Problem: among 11 crystals of space group P6_3/mmc, find one with a density within 0.2 g/cm³ of 11.0 g/cm³. Method: r2SCAN+rVV10, in VASP 6.6.1, calculating one candidate after another.

We already know the mean atomic mass of all candidates:

```
candidate,mean atomic mass (u)
Mg3Sc,29.5
SnC,65.4
CuO,39.8
Cr2GeC,47.2
Cr2AlC,35.7
MoS2,53.4
LiAuSn,107.5
CdAuSn,142.7
NbTe2,116.0
NbSe2,83.6
InSe,96.9
```

Earlier calculations on crystals of space group P6_3/mmc show that the density mostly increases with the mean atomic mass. This rule, which we apply only to crystals of space group P6_3/mmc, guides the choice.

1. We start with Cr2GeC. The calculation gives 7.2 g/cm³.
2. We are below the target, so we move to NbTe2, with a higher mean atomic mass of 116.0 u. Its result is 7.0 g/cm³.
3. Contrary to the rule of thumb, NbTe2 takes us further from the target. Other factors besides the mean atomic mass must play a role, and we carry on. We are below the target, so we move to CdAuSn, with a higher mean atomic mass of 142.7 u. Its result is 10.9 g/cm³.

This is the crystal we were looking for, so the search ends after three runs.